### A search over crystals that contain aluminium for a given minimum direct gap

Which of these 9 crystals that contain aluminium has a minimum direct gap of 4.05 eV, within 0.10 eV? To find out, I calculate the minimum direct gap for one candidate at a time with PBEsol in VASP.

We already know the mean atomic mass of all the candidates. They are listed here:

| candidate | mean atomic mass (u) |
|---|---|
| AlGa5As6 (Pm) | 68.76 |
| CaAlPO (P6_3mc) | 28.51 |
| Al3GaCu4O8 (P-3m1) | 33.30 |
| YAl2InN4 (P3m1) | 39.21 |
| Hf2TaAlO8 (I-4) | 57.74 |
| Al7SbAs2P4 (Cm) | 41.74 |
| Mg2ScAl3O8 (R-3m) | 21.61 |
| ScAlGa2N4 (Pm) | 33.43 |
| Al2BN3 (P-3m1) | 17.80 |

Earlier results for crystals that contain aluminium show that those with a higher mean atomic mass mostly have a smaller minimum direct gap, so I used that to guide the choice.

1. The first candidate was AlGa5As6, with a minimum direct gap of 0.60 eV.
2. That is too low, so the next candidate has a lower mean atomic mass: Al3GaCu4O8, with 33.30 u. It gave 2.26 eV.
3. The value is too low, so the next choice was Al2BN3, whose mean atomic mass is lower at 17.80 u. It came out at 3.99 eV.

Since that is close enough to 4.05 eV, this crystal is the one the search was meant to find, and the search ends after three runs.